Searching films that contain sodium for a wanted ionisation energy

We have 9 films that contain sodium to choose from. We want one with an ionisation energy of 4.8 eV, give or take 0.1 eV. Each candidate is calculated in turn with PBEsol in CP2K 2026.2. Earlier calculations give the band gap of each candidate. Here they are.

<table>
<tr><th>candidate</th><th>crystal structure</th><th>film</th><th>band gap (eV)</th></tr>
<tr><td>Na2Li3I5(110)</td><td>–</td><td>10 Å, Na at the surface</td><td>3.14</td></tr>
<tr><td>NaLiGa2Te4(100)</td><td>I-4</td><td>10.1 Å</td><td>1.49</td></tr>
<tr><td>NaZnF3(001)</td><td>Pnma</td><td>8.1 Å</td><td>3.62</td></tr>
<tr><td>NaLiV2O6(001)</td><td>C2/c</td><td>8.0 Å</td><td>3.07</td></tr>
<tr><td>NaF(001)</td><td>rock salt</td><td>7.0 Å</td><td>5.71</td></tr>
<tr><td>Na5BrCl4(11-20)</td><td>R-3m</td><td>4.0 Å</td><td>4.23</td></tr>
<tr><td>Na2PtH6(110)</td><td>Fm-3m</td><td>7.7 Å</td><td>3.64</td></tr>
<tr><td>NaGaTe2(101)</td><td>I4/mcm</td><td>15.5 Å</td><td>0.59</td></tr>
<tr><td>NaAgH2F4(010)</td><td>C2/m</td><td>5.3 Å</td><td>2.73</td></tr>
</table>

Among films that contain sodium, a larger band gap mostly goes with a higher ionisation energy, according to earlier results. That helps us pick the next candidate.

Our first calculation is for Na5BrCl4(11-20). It gives 6.4 eV.

The result is too high. We move to a smaller band gap and take NaLiGa2Te4(100) (1.49 eV). It gives 5.2 eV.

Too high. The next candidate should have a smaller band gap. We choose NaGaTe2(101), whose band gap is 0.59 eV, and get 4.9 eV.

The search is over after three runs: this crystal is the one we were looking for.